Using spline MEAM in LAMMPS, we look for the pressure that brings the mean nearest-neighbour distance of Ta (bcc) to 2.797 Å, within 0.004 Å. Here the calculation accepts only a few settings, namely 0, 5, 10 and 20 GPa.

The first run, at 0 GPa, gives 2.878 Å. The value so far is too high. Since pressure usually brings the atoms closer together, we move to 10 GPa, which gives 2.832 Å.

The last two runs, joined by a straight line, put the target at about 17.6 GPa. We take 20 GPa as the nearest setting and find 2.795 Å. That value lies close enough to the target, 2.797 Å, and we stop after three runs.